We have 9 crystals that contain scandium, and we want to find one with a band gap of 0.686 eV, within 0.070 eV. The band gap is calculated with optB88-vdW in VASP, one candidate at a time. The crystal structures used here were relaxed beforehand with a different method, PBEsol. The table below lists the mean atomic mass of each candidate, which is already known:

```json
[
  {"candidate": "ScCuSO", "structure": "R3m", "mean atomic mass (u)": 39.14},
  {"candidate": "MgSc6CdC2", "structure": "Fm-3m", "mean atomic mass (u)": 43.05},
  {"candidate": "Sc3InN4", "structure": "R-3m", "mean atomic mass (u)": 38.21},
  {"candidate": "Sc2AlIn2N5", "structure": "R3m", "mean atomic mass (u)": 41.66},
  {"candidate": "Sc2InC", "structure": "P6_3/mmc", "mean atomic mass (u)": 54.19},
  {"candidate": "YScAl2O6", "structure": "P4/mmm", "mean atomic mass (u)": 28.38},
  {"candidate": "Ba2ScNbO6", "structure": "P4/mmm", "mean atomic mass (u)": 50.85},
  {"candidate": "ScAlO3", "structure": "R3c", "mean atomic mass (u)": 23.99},
  {"candidate": "ScMnCo", "structure": "Imma", "mean atomic mass (u)": 52.94}
]
```

Among crystals that contain scandium, a higher mean atomic mass mostly goes together with a smaller band gap, as earlier results show. This gives us a useful hint for choosing the next candidate.

Our first choice is Sc2InC, and the calculation gives 0.000 eV.

Too low, so next comes Ba2ScNbO6 with a lower mean atomic mass of 50.85 u, giving 0.565 eV.

Too low. So the next pick has a lower mean atomic mass. MgSc6CdC2, with 43.05 u, gives 0.000 eV.

With MgSc6CdC2, the value went the wrong way, even though the rule of thumb suggested otherwise. This shows that the mean atomic mass alone does not decide the result. The search goes on. Since the value is too low, a crystal with a lower mean atomic mass is chosen next. This is Sc3InN4, with 38.21 u, and it gives 0.695 eV.

That is within the tolerance, which means we have found the crystal we wanted.